Na3Bi (P6_3/mmc): thickness of a film with (0001) faces required for a given mean nearest-neighbour distance

Calculations with PBEsol in GPAW were used to find at which thickness of a film with (0001) faces the mean nearest-neighbour distance of Na3Bi (P6_3/mmc) came to 3.1487 Å, within 0.0010 Å. At no setting other than 4.8, 9.6, 14.4 and 19.3 Å was a run possible.

The first run, at 19.3 Å, gave 3.1523 Å. At the outermost setting, the first run had returned a value above the target. The search continued on the one remaining side with 9.6 Å, which gave 3.1420 Å. Next came 14.4 Å, between 9.6 Å and 19.3 Å, whose results lay on either side of the target. It gave 3.1488 Å. This was within the tolerance, and the search ended.